This section describes a search among 16 films with (110) faces for one whose electron affinity equals 3.27 eV, within 0.20 eV. Each candidate is calculated individually with r2SCAN+rVV10 in the unnamed plane-wave code. The following table gives the band gap of each candidate, taken from previous calculations.

```
candidate        crystal structure                   film  band gap (eV)
BP(110)                zinc blende                 11.3 Å          0.461
GaP(110)               zinc blende                  7.8 Å          1.457
YTaO4(110)                    C2/c                  9.5 Å          4.420
SrGeF6(110)                  Fm-3m                  8.9 Å          5.522
YPtSb(110)            half-Heusler                  4.6 Å          0.184
AlWO4(110)                    C2/m                 14.5 Å          1.083
CaF2(110)                 fluorite                 15.1 Å          6.488
Cs2PtBr4F2(110)                  –  8 Å, F at the surface          1.940
LuVO4(110)                I4_1/amd                  7.5 Å          3.012
YScInN3(110)                  I4mm                  7.0 Å          1.198
Cs2PtI2Br4(110)                  –  8 Å, I at the surface          1.037
AlN(110)               zinc blende                 13.9 Å          3.182
NaGe2N3(110)                Cmc2_1                 15.1 Å          2.610
HfO2(110)                 P4_2/mnm                 13.8 Å          4.222
YPO4(110)                 I4_1/amd                  9.7 Å          5.383
Cu4SeO(110)                  P-43m                 13.2 Å          0.527
```

Among films with (110) faces, a larger band gap has mostly been found together with a smaller electron affinity in earlier results, and the search is directed accordingly.

The search begins with YPO4(110). Its electron affinity is calculated to be 2.28 eV. As the result is too low, a candidate with a smaller band gap is taken next. For HfO2(110) (4.222 eV), the calculation gives 3.45 eV. This crystal is therefore the one sought, and the search ends after two runs.